The pressure is varied until the mean nearest-neighbour distance of Cd3HgTe4 (P-43m) comes to 2.772 Å, within 0.006 Å. The runs use PBEsol in VASP. Runs can only be done at 0, 2, 4 and 8 GPa.

Starting at 8 GPa, the calculation gives 2.686 Å. The current result is too low, and pressure usually brings the atoms closer together. The search therefore continues with 4 GPa, which gives 2.739 Å. A straight line through the last two points crosses the target at about 1.5 GPa. Of the available settings, 2 GPa is nearest. It gives 2.772 Å. That meets the target within the tolerance, so the search finishes with three runs.

All runs are collected here in the order they were carried out.

| pressure (GPa) | mean nearest-neighbour distance (Å) |
|---|---|
| 8 | 2.686 |
| 4 | 2.739 |
| 2 | 2.772 |